At which share of Cu replaced by Mn does the distance to the site's neighbours of Cu3Sn (P6_3/mmc) reach 2.738 Å, within 0.002 Å? We answer this with r2SCAN calculations in the unnamed plane-wave code. The available settings are 0, 5.56, 8.33 and 16.67 %. No other settings can be run.

A first calculation at 8.33 % returns 2.728 Å. Below target. With only one run the direction is unclear, so we test 16.67 %, which gives 2.738 Å. The value is close enough. The search ends after two runs.